**Which of the crystals of space group Imm2 reaches a given band gap**

We calculate the band gap of 16 crystals of space group Imm2 one by one with r2SCAN in GPAW 26.7.0 until one reaches 0.509 eV within 0.070 eV. The crystal structures come from an earlier relaxation with PBE.

The mean atomic mass of each candidate is already known and appears in the following table.

| candidate | mean atomic mass (u) |
|---|---|
| Cu3I2Br | 87 |
| NaInCuS3 | 50 |
| Al3As2P | 44 |
| Ca6SiGeO2 | 37 |
| Al7As6P | 48 |
| TiAl2Co2W | 67 |
| Ga2WB2 | 69 |
| SiGe5 | 65 |
| SrAl2Ga2 | 56 |
| Ge9Pb | 86 |
| Al5SbP4 | 38 |
| NaNO2 | 17 |
| Al5As2P3 | 38 |
| Sc2GeSe2S2 | 55 |
| TaNbWC3 | 82 |
| Ga2SbAsP2 | 66 |

The choice follows a trend from earlier results for crystals of space group Imm2: where the mean atomic mass is higher, the band gap is mostly smaller.

The search starts at Al3As2P, whose band gap is 1.816 eV. Since the result is too high, the next candidate has a higher mean atomic mass. We choose Ga2WB2 (69 u) and obtain 0.000 eV. A straight line through the last two results crosses the target at a mean atomic mass near 62 u. We therefore calculate SiGe5, whose mean atomic mass of 65 u is closest, and get 0.506 eV. This crystal is the one the search looks for, so it ends here.